Matching a required maximum zone-centre phonon frequency without LO shift within a set of crystals of space group Cmmm

A maximum zone-centre phonon frequency without LO shift of 420 cm⁻¹, with a tolerance of 10 cm⁻¹, is to be found among 8 crystals of space group Cmmm. Each candidate is calculated separately with LDA in the unnamed plane-wave code.

The following table lists the previously calculated bulk modulus of each candidate.

```
candidate,bulk modulus (GPa)
Al2CoCu,145.2
Al3Fe5,227.5
WMoO4,318.4
TiIrO4,281.2
ZrNb3O8,253.9
TiTaSi2,170.1
WMoSi4,232.8
TiWO4,275.5
```

The choice was guided by a trend seen in earlier results for crystals of space group Cmmm: a higher bulk modulus mostly comes with a higher maximum zone-centre phonon frequency without LO shift.

1. The search begins with ZrNb3O8. Its maximum zone-centre phonon frequency without LO shift comes out as 649 cm⁻¹.
2. As the result is above the target, TiTaSi2 was chosen next for its lower bulk modulus (170.1 GPa). This gives 385 cm⁻¹.
3. Too low a value is obtained, so the search moves to a higher bulk modulus. Al3Fe5, at 227.5 GPa, gives 429 cm⁻¹.

This is therefore the crystal that was being looked for, with the target of 420 cm⁻¹ met within tolerance.